This section searches 13 crystals of space group P4/mmm that contain ruthenium for one with a Debye temperature of 310 K. A deviation of 7 K is allowed. Each candidate is calculated separately with MACE-MPA-0 in MACE.

Each candidate has a known mean atomic mass. These values are given below.

```
candidate	mean atomic mass (u)
NbRu	97.0
CoRu2Mo	89.3
ZrRu2W	119.3
Nb2PtRu	120.5
Sr3Zr2RuO9	46.0
CaRu2PbO6	54.5
Ba2SrRu3O9	54.0
CoRu2W	111.2
TiTa2Ru3	118.8
Sr3Ru2SnO9	48.5
NaRu2BiO6	53.0
Ta2Al5Ru	74.7
Al4CuRu	45.4
```

We use a trend to guide the search. For crystals of space group P4/mmm that contain ruthenium, earlier results link a higher mean atomic mass to a lower Debye temperature in most cases.

The search begins with CaRu2PbO6. Its Debye temperature is 361 K. The last result is above the target. So I looked for a higher mean atomic mass. CoRu2Mo has a mean atomic mass of 89.3 u and gives 490 K. The result for CoRu2Mo is further from the target than before. The rule of thumb predicted the opposite. So the mean atomic mass does not explain everything. The search continues from here. Since the value is too high, the search moves to a higher mean atomic mass. The next candidate is ZrRu2W, with 119.3 u. It gives 310 K. The result lies within the tolerance. This crystal is the answer, found after three runs.